Which of the crystals that contain arsenic has the required elastic constant C44

Using Quantum ESPRESSO at the PBEsol level, we looked for a crystal among 12 crystals that contain arsenic whose elastic constant C44 is 20.24 GPa, within 4.00 GPa, one calculation at a time.

For each candidate, the volume per atom from earlier calculations is as follows:

```
candidate	structure	volume per atom (Å³)
Al3As2P	P3m1	22.0
Al2AsP	R3m	21.6
Al2SbAs	P3m1	25.9
CdAs2	I4_122	24.7
Al4AsP3	P-4m2	21.0
AlIn3As4	P3m1	26.8
Na3As	P6_3/mmc	24.8
VAs	NiAs type	14.7
CaMg2AsP	P3m1	22.0
B5As2P3	R3m	12.4
TiIrAs	half-Heusler	16.9
TaRuAs	half-Heusler	17.2
```

For crystals that contain arsenic, earlier results show that a larger volume per atom mostly goes with a lower elastic constant C44. The choice of candidate follows this. The search starts with B5As2P3, giving 134.67 GPa. That is too high, so next is a crystal with a larger volume per atom: Al3As2P, at 22.0 Å³. It gives 36.68 GPa. A straight line through the last two results puts the target at a volume per atom of about 23.6 Å³. Of those left, CdAs2 comes nearest (24.7 Å³), and it gives 31.57 GPa. The result is above the target, so we moved to Al2SbAs, whose volume per atom is larger at 25.9 Å³. It gives 25.98 GPa. The value is too high, so the next candidate, AlIn3As4, has a larger volume per atom (26.8 Å³). It yields 22.24 GPa. That identifies the crystal sought, and no further candidates are needed.